**Crystals that contain zinc with a chosen formation energy**

The aim is to find, among 10 crystals that contain zinc, a crystal whose formation energy is -3.259 eV/atom, to within 0.050 eV/atom. Candidates are calculated one after the other using r2SCAN in GPAW.

Each candidate's mean atomic mass is already available, as listed here.

```
candidate         mean atomic mass (u)
Zn2BeSeS2 (Imm2)                  47.1
ZnCdC2O6 (R-3)                    29.8
Zn7CdO8 (P3m1)                    43.6
ZnCd5Se4S2 (R3)                   84.0
Zn3CdTe4 (P-43m)                 102.4
HfZnCu2S4 (I-4)                   62.4
Ta3Nb3Zn4 (Amm2)                 108.3
TiZnF6 (R-3)                      28.4
TiZnTl2S4 (C2/m)                  81.3
ZnGeAs2 (Ama2)                    72.0
```

In earlier results for crystals that contain zinc, the ones with a higher mean atomic mass mostly had a higher formation energy as well. This serves as a guide for the search. The search starts with ZnGeAs2, which gives -0.200 eV/atom. That is above the target. Next comes TiZnF6, with a lower mean atomic mass of 28.4 u, and it gives -3.260 eV/atom. This is the crystal that was being looked for, so the search ends here.